### Effect of strain along [0001] under uniaxial stress on the density of AlGa6As5P2 (R3m)

We want the strain along [0001] under uniaxial stress at which AlGa6As5P2 (R3m) has a density of 4.811 g/cm³, to within 0.006 g/cm³. The runs below use r2SCAN in VASP 6.6.1. Only the settings -2, -1, 0, +1 and +2 % can be used here, so any value in between has to be judged from these runs.

Starting at 0 %, we obtain 4.748 g/cm³. At this point the result is too low. It is known that stretching a crystal usually lowers its density. Following that, the next run uses -1 %, and the value there is 4.778 g/cm³. The last two runs suggest, by a straight line, a setting of about -2.1 %. At -2 %, the closest available, the result is 4.809 g/cm³. This is acceptably close to the target of 4.811 g/cm³, so the search is complete.